Search among crystals that contain bismuth for a given longitudinal speed of sound

The question here is which of 10 crystals that contain bismuth has a longitudinal speed of sound of 2.40 km/s, within 0.09 km/s. I calculated the longitudinal speed of sound for one candidate at a time with MACE-MPA-0 in MACE.

The table below lists the mean nearest-neighbour distance of each candidate, taken from earlier calculations.

| candidate | structure | mean nearest-neighbour distance (Å) |
|---|---|---|
| Sc2TiBiO6 | R3 | 2.05 |
| K2TaBiO6 | Fm-3m | 2.21 |
| ScBi | rock salt | 3.01 |
| GaInBi2O6 | P-6m2 | 2.11 |
| MnFeBi2O6 | R-3 | 2.06 |
| ScAlBi2O6 | C2/m | 2.01 |
| ScInBi2O6 | R3 | 2.15 |
| KBiO3 | R-3 | 2.26 |
| AuPdBi8 | C222 | 2.97 |
| K2NbBiO6 | R3 | 2.17 |

In earlier results for crystals that contain bismuth, those with a larger mean nearest-neighbour distance mostly had a lower longitudinal speed of sound. I relied on this when choosing the next candidate.

I began with MnFeBi2O6, which gave 4.48 km/s. The value was too high. AuPdBi8 has a larger mean nearest-neighbour distance (2.97 Å) and gave 2.44 km/s. With this result inside the tolerance, this crystal is the one sought, found after two runs.